We determine the strain along [001] under uniaxial stress at which the mean nearest-neighbour distance of AlCo (CsCl type) reaches 2.450 Å within 0.001 Å, using PET-MAD-S 1.6 calculations in UPET 0.3.1. Calculations are available only at the following settings: 0, +0.75, +1.5 and +2.25 %.

The first setting, 0 %, yields 2.443 Å.

It is known that stretching a crystal usually moves its atoms apart. As the value so far is too low, the search moves to +0.75 %, which gives 2.446 Å.

From a straight line through the last two runs, the target lies at about +1.75 %. The run at +1.5 %, the closest available setting, gives 2.450 Å.

With this result inside the tolerance, the search concludes after three runs.